Choice of biaxial strain in the (0001) plane for a required volume per atom in FeNiSi2O6 (R-3)

We need the biaxial strain in the (0001) plane that brings the volume per atom of FeNiSi2O6 (R-3) to 10.75 Å³, within 0.02 Å³. Runs are made with PBE in VASP. We can run at -1, 0, +1 and +2 % and at no other setting.

Start at 0 %. Result: 10.87 Å³.

The value so far is too high. Since stretching a crystal usually gives it more volume, the next setting is -1 %. It gives 10.76 Å³.

The result is close enough to 10.75 Å³. The search ends here, after two runs.